# Search among crystals of space group Cmmm that contain chromium for a given density of states near the Fermi level

Which of 9 crystals of space group Cmmm that contain chromium has a density of states near the Fermi level of 0.88 states/eV per atom, within 0.01 states/eV per atom? Runs with PBE in VASP test one candidate at a time.

The mean nearest-neighbour distance of every candidate is known from earlier calculations:

```json
[
  {"candidate": "TaCrS2O2", "mean nearest-neighbour distance (Å)": 2.1434},
  {"candidate": "VCrS2O2", "mean nearest-neighbour distance (Å)": 2.0598},
  {"candidate": "VCrO4", "mean nearest-neighbour distance (Å)": 1.9156},
  {"candidate": "NbCrO4", "mean nearest-neighbour distance (Å)": 1.9934},
  {"candidate": "CrPS2O2", "mean nearest-neighbour distance (Å)": 1.9531},
  {"candidate": "NbCrS2O2", "mean nearest-neighbour distance (Å)": 2.1344},
  {"candidate": "ZrHfCr2N4", "mean nearest-neighbour distance (Å)": 2.1903},
  {"candidate": "MnCrS4", "mean nearest-neighbour distance (Å)": 2.3051},
  {"candidate": "TaCr", "mean nearest-neighbour distance (Å)": 2.6163}
]
```

Earlier results for crystals of space group Cmmm that contain chromium show a trend. Those with a larger mean nearest-neighbour distance mostly have a higher density of states near the Fermi level. This guides the choice of candidates.

1. VCrO4 is calculated first. The density of states near the Fermi level is 0.36 states/eV per atom.
2. Too low. So the next candidate has a larger mean nearest-neighbour distance. This is MnCrS4, at 2.3051 Å. Result: 0.65 states/eV per atom.
3. A straight line through the last two results puts the target at a mean nearest-neighbour distance of about 2.6140 Å. Closest among those left is TaCr (2.6163 Å), which gives 0.88 states/eV per atom.

The result is within the tolerance. This crystal is the answer. The search took three runs.